## Elastic constant C11 among crystals of space group R3c

Which of 13 crystals of space group R3c has an elastic constant C11 of 463.33 GPa, within 10.00 GPa? The elastic constant C11 is calculated for one candidate at a time, with SevenNet-l3i5 in SevenNet.

We already have the mean nearest-neighbour distance of each candidate from earlier calculations. They are listed below.

| candidate | mean nearest-neighbour distance (Å) |
|---|---|
| GdGaO3 | 2.0345 |
| ZrZnO3 | 2.0272 |
| ZnSiO3 | 1.8414 |
| Cu3AsSe3 | 2.4230 |
| HfZnO3 | 2.0045 |
| HfMnO3 | 2.0682 |
| PbGeO3 | 2.0767 |
| Au3AsSe3 | 2.4719 |
| AlInO3 | 1.9485 |
| TiIrO3 | 1.9750 |
| RuBiO3 | 2.1292 |
| ScAlO3 | 1.9308 |
| ScInO3 | 2.0979 |

For crystals of space group R3c, those with a larger mean nearest-neighbour distance mostly have a lower elastic constant C11. This guides the choice. Start with ScInO3. The result is 265.88 GPa. The result is below the target. We pick a crystal with a smaller mean nearest-neighbour distance. This is ZnSiO3, at 1.8414 Å. It gives 466.31 GPa. This is the crystal we were looking for.